**Maximum zone-centre phonon frequency without LO shift among crystals of three elements**

Calculations with PET-MAD-S 1.6 in UPET, done one candidate at a time, are used to find which of 13 crystals of three elements has a maximum zone-centre phonon frequency without LO shift of 156.14 cm⁻¹ within 20.00 cm⁻¹.

Each candidate's volume per atom, taken from earlier calculations, is shown in the following table.

| candidate | structure | volume per atom (Å³) |
|---|---|---|
| AgInTe2 | I-42d | 34.1 |
| Zn4SeS3 | Pmm2 | 20.3 |
| MgPbS2 | P4/mmm | 22.9 |
| ThGeS | I4/mmm | 22.4 |
| W4MoN5 | Cm | 10.1 |
| Hf4TiC5 | C2/m | 12.1 |
| HfPtSi2 | Pmc2_1 | 16.3 |
| YCdSn2 | Amm2 | 26.8 |
| AlTlAs2 | P4/mmm | 22.5 |
| Ta3VSe10 | Cm | 29.5 |
| MgNbMo2 | P2/m | 16.8 |
| Ag2BrF | R-3m | 18.8 |
| Ga5In3P8 | P3m1 | 22.3 |

Earlier results for crystals of three elements show that those with a larger volume per atom mostly have a lower maximum zone-centre phonon frequency without LO shift. This guides the choice among the candidates.

1. Starting with AlTlAs2 gives 248.88 cm⁻¹.
2. Too high a value calls for a larger volume per atom. The candidate YCdSn2, with 26.8 Å³, is calculated next and gives 183.15 cm⁻¹.
3. A straight line through the last two results puts the target at a volume per atom of about 28.6 Å³. Of the remaining candidates, Ta3VSe10 comes nearest (29.5 Å³) and gives 292.53 cm⁻¹.
4. Ta3VSe10 does not follow the rule of thumb: its result lies further from the target. The volume per atom is only part of the picture. Since the result exceeds the target, AgInTe2 follows, its volume per atom being larger at 34.1 Å³. The result is 159.44 cm⁻¹.

That value meets the target of 156.14 cm⁻¹, so this crystal is the one looked for.